The thickness of a film with (010) faces is varied for Nb4CN (P2_1/m). The aim is a mean nearest-neighbour distance of 2.068 Å, with a tolerance of 0.002 Å. The unnamed code computes each run with PBEsol. Only the following settings can be computed: 4.7, 6.2, 7.8 and 9.3 Å.

We start at 7.8 Å. The result is 2.092 Å.

This is too high. One run does not show which way to go. A second run at 6.2 Å gives 2.082 Å.

This moved toward the target but did not reach it. The next setting is 4.7 Å, beyond the last. It yields 2.069 Å.

That lies within the tolerance. The search took three runs.